Calculations with HSE06 in VASP are used to find the biaxial strain in the (001) plane at which HfGeN2O (Cc) has a density of 5.876 g/cm³, within 0.005 g/cm³. No settings other than -1.5, -1, -0.5 and 0 % can be used for runs.

The search is started at 0 %, where 5.776 g/cm³ is obtained. Because stretching a crystal usually lowers its density, and the value so far is too low, the search was moved to −0.5 %. A value of 5.805 g/cm³ was found. By linear estimate, the target should be reached at about −1.72 %. The next run is therefore made at −1.5 %, which gives 5.875 g/cm³. This is within the tolerance, and the search ends after three runs.